## Determination of the share of Sn replaced by Ge required for a target mean nearest-neighbour distance in SnO2 (Pbcn)

For SnO2 (Pbcn), the share of Sn replaced by Ge required to bring the mean nearest-neighbour distance to 2.01 Å, within 0.02 Å, was established by a series of PBEsol calculations with VASP. The available settings are restricted to 0, 25, 50, 75 and 100 %.

A first run at 50 % gave 1.90 Å. As the result fell short of the target and one run does not indicate the direction, a second calculation was performed at 75 %, yielding 1.89 Å. The direction of the last step was incorrect, and the next run was therefore performed at 25 %. A value of 1.96 Å was found. The last step went in the right direction but not far enough, so 0 % was tried next. It gave 2.04 Å. Although the target of 2.01 Å is bracketed by the results for the neighbouring settings 0 % and 25 %, both deviate from it by more than the tolerance. The best agreement is found for 0 %, with 2.04 Å. By linear interpolation, the target would be reached at roughly 9 %.

The runs described above are summarized below in chronological order.

| share replaced (%) | mean nearest-neighbour distance (Å) |
|---|---|
| 50 | 1.90 |
| 75 | 1.89 |
| 25 | 1.96 |
| 0 | 2.04 |